## Which of the crystals that contain hafnium has the band gap I am after

Target: a band gap of 1.07 eV, within 0.10 eV, among 14 crystals that contain hafnium. Calculations are SCAN+rVV10 in VASP, one candidate per run. Earlier calculations give the following formation energies for the candidates:

| candidate | structure | formation energy (eV/atom) |
|---|---|---|
| CaHfN2 | I4_1/amd | -1.7963 |
| HfCdN2 | P3m1 | -1.0391 |
| Zr2Hf2C3N | R-3m | -1.3617 |
| MgHfN2 | I4_1/amd | -1.8003 |
| HfZnN2 | I4_1/amd | -1.1960 |
| Hf2CN4 | P-3m1 | -1.4007 |
| HfSe2 | R-3m | -1.4639 |
| HfZnN2 | P3m1 | -1.2572 |
| HfCuN2 | P3m1 | -0.8388 |
| MgHfN2 | P3m1 | -1.6840 |
| HfSe2 | Pca2_1 | -1.2861 |
| Hf5NbC3 | P31m | -0.7077 |
| MgHfO3 | R-3 | -3.5717 |
| HfCdO3 | R-3 | -2.8669 |

Previous results for crystals that contain hafnium link a higher formation energy with a smaller band gap in most cases, and I choose the next candidate with that in mind. First run: CaHfN2, with a band gap of 0.43 eV. That falls short, so I went to a lower formation energy with HfCdO3 (-2.8669 eV/atom): 3.50 eV. A straight line through the last two results puts the target at a formation energy of about -2.0195 eV/atom. Among those left, MgHfN2 (I4_1/amd) comes nearest (-1.8003 eV/atom), and it gives 1.13 eV. This is within tolerance, so the search ends here after three runs.